Net spin moment per atom of FeNi (C2/m) as a function of thickness of a film with (001) faces

At what thickness of a film with (001) faces does the net spin moment per atom of FeNi (C2/m) come to 1.668 μB, within 0.007 μB? To answer this, we carried out vdW-DF-C09 calculations with SIESTA. Before these calculations, the structures were relaxed with a different method, PBEsol. Only the settings 4.3, 8.5, 12.8 and 17 Å are accessible in these calculations.

We started at 8.5 Å, which gives 1.702 μB. The result is too high, but with only one point the direction of change is unknown. A second run at 12.8 Å gives 1.670 μB. That result lies within the tolerance, so the search stops after two runs.